We want to know at what biaxial strain in its plane the film height of LaLuTe6 (single layer) comes to 9.19 Å, give or take 0.02 Å. To find out, we run PET-OMAD-S in UPET 0.3.1. Calculations are limited to this set: -2.4, -1.2, 0, +1.2 and +2.4 %.

Our starting point is -1.2 %, with a result of 9.37 Å. That is too high. One run does not tell us which way to go, so we make a second run at +1.2 %, which gives 9.19 Å. The result lies within the tolerance, which completes the search.